Here's the question: at which strain along [1-100] under uniaxial stress does the volume per atom of InSe (P6_3/mmc) reach 31.048 Å³, to within 0.020 Å³? We answer it with rVV10 calculations in VASP 6.6.1. Our options for the calculation are -1, 0, +1 and +2 %. Any answer has to be one of these.

At +2 %, the first calculation comes out at 31.316 Å³. We are too high at this point. The physics helps here: stretching a crystal usually gives it more volume. So we move to +1 %, and that gives 31.178 Å³. Drawing a straight line through these two points, the target falls at roughly +0.1 %. We go to 0 %, the closest setting we can use, and get 31.037 Å³. Close enough to 31.048 Å³, and the search ends after three runs.

To keep track, the table below lists every run in the order we made them.

```
strain (%),volume per atom (Å³)
2,31.316
1,31.178
0,31.037
```